The task is to pick, from 12 films with (010) faces that contain phosphorus, one with a band gap of 0.778 eV, allowing 0.040 eV either way. The band gap of each candidate is calculated with PBE in the unnamed code, one at a time.

Earlier calculations already give the mean nearest-neighbour distance of each candidate, as listed in the following table.

| candidate | crystal structure | film | mean nearest-neighbour distance (Å) |
|---|---|---|---|
| TaNb3AsP3(010) | Cm | 8.4 Å | 2.481 |
| MgGeP2(010) | Pna2_1 | 4.1 Å | 2.303 |
| AlGa2AsP2(010) | – | 12 Å, As at the surface | 2.374 |
| CoP2(010) | P2_1/c | 8.3 Å | 2.172 |
| Al2GaAsP2(010) | Imm2 | 17.8 Å | 2.386 |
| Sr4In2PN(010) | Amm2 | 7.9 Å | 2.714 |
| Ga4SbAs2P(010) | Cm | 10.3 Å | 2.448 |
| Al3InSb2P2(010) | Cm | 6.3 Å | 2.467 |
| AlTlAsP(010) | Pm | 6.2 Å | 2.459 |
| Al2GaAs2P(010) | Cm | 10.0 Å | 2.398 |
| Ga3Sb2P(010) | Imm2 | 12.7 Å | 2.488 |
| Ta2AsP(010) | Imm2 | 6.8 Å | 2.523 |

Earlier results for films with (010) faces that contain phosphorus show that those with a larger mean nearest-neighbour distance mostly have a smaller band gap. We used this to guide our choice of candidates. The calculation for Al3InSb2P2(010), the first candidate, gives 0.382 eV. Since we are below the target, we look for a smaller mean nearest-neighbour distance. For AlGa2AsP2(010) it is 2.374 Å, and the result is 1.104 eV. Drawing a straight line through the last two results, we expect the target near a mean nearest-neighbour distance of 2.416 Å. The closest remaining candidate is Al2GaAs2P(010) (2.398 Å), which yields 0.901 eV. We need to bring the value down, so the next crystal should have a larger mean nearest-neighbour distance. We pick Ga4SbAs2P(010) (2.448 Å) and get 0.768 eV. This crystal fulfils the target of 0.778 eV. It is the one we were looking for, found after four runs.